**Which of the crystals of space group Cm that contain arsenic had the maximum zone-centre phonon frequency without LO shift we wanted**

The search ran over 11 crystals of space group Cm that contain arsenic, looking for a maximum zone-centre phonon frequency without LO shift of 253.84 cm⁻¹ within 6.00 cm⁻¹. Candidates were calculated one after another with PBEsol in GPAW 26.7.0. From earlier calculations we already had the volume per atom of each candidate, listed below.

```
candidate    volume per atom (Å³)
AlGa5As6                     23.0
Al4Sb2AsP                    25.2
AlGa4As5                     23.0
GaIn3Sb2As2                  29.7
AlGa3SbAs3                   24.3
Ga2In2SbAs3                  26.8
In4AsP3                      25.9
HfMoAs4                      17.9
Ga3In2SbAs4                  26.0
Al6As5P                      22.5
Ga5SbAs4                     24.1
```

Earlier work on crystals of space group Cm that contain arsenic had shown that a larger volume per atom mostly meant a lower maximum zone-centre phonon frequency without LO shift, so we chose accordingly.

The first candidate was AlGa4As5, and its maximum zone-centre phonon frequency without LO shift came out as 358.60 cm⁻¹. Since the result was above the target, we moved to a larger volume per atom and took Ga2In2SbAs3 (26.8 Å³), which gave 255.72 cm⁻¹. This was the crystal we wanted, so we stopped there.